Here the question is at which pressure the lattice parameter a of Ni3Pd (Cmmm) comes to 2.6610 Å (within 0.0010 Å). Calculations with PET-OMat-S in UPET provide the answer. Runs are available at 0, 4, 8 and 16 GPa and at no other settings.

At 0 GPa, the starting point, the result is 2.6693 Å. The value so far is too high. Since pressure usually shortens the lattice parameters, the next run moved to 4 GPa, which gave 2.6614 Å. The result falls within the tolerance, so this setting is the one we keep.